# Crystals of space group Pm with a prescribed mean nearest-neighbour distance

This entry seeks, among 11 crystals of space group Pm, one with a mean nearest-neighbour distance of 2.436 Å, within 0.020 Å. The mean nearest-neighbour distance is calculated for one candidate at a time with optB88-vdW in CP2K. The table lists the candidates with their known mean atomic masses.

| candidate | mean atomic mass (u) |
|---|---|
| HfTaSe2S2 | 96.9 |
| Ti3TaSi3Ge | 60.2 |
| WMoBr4O4 | 66.3 |
| AlGa3SbAs2P | 67.3 |
| Ge3SnSe2S2 | 69.8 |
| AlGaIn2N4 | 47.8 |
| ScTaS6 | 52.3 |
| Zr3TaSi2Ge2 | 82.0 |
| HfSn3Se3S5 | 77.7 |
| W3MoTe6Se2 | 130.9 |
| ZrSi5Ge4C2 | 45.5 |

For crystals of space group Pm, earlier results show that the mean nearest-neighbour distance is mostly larger where the mean atomic mass is higher. This rule guides which candidate comes next. A first calculation, for Zr3TaSi2Ge2, yields 2.650 Å. Since the result exceeds the target, Ti3TaSi3Ge follows, its mean atomic mass being lower at 60.2 u. The result is 2.589 Å. Too high a value calls for a lower mean atomic mass. The candidate ZrSi5Ge4C2, with 45.5 u, is calculated next and gives 2.158 Å. On a straight line through the previous two results, the target falls at a mean atomic mass of about 55.0 u. Next is ScTaS6 (52.3 u), giving 2.304 Å. For a target of 2.436 Å, the results and the search rule narrow the mean atomic mass to the range from 52.3 u to 60.2 u. No remaining candidate lies in that range. The nearest value found belongs to ScTaS6: 2.304 Å.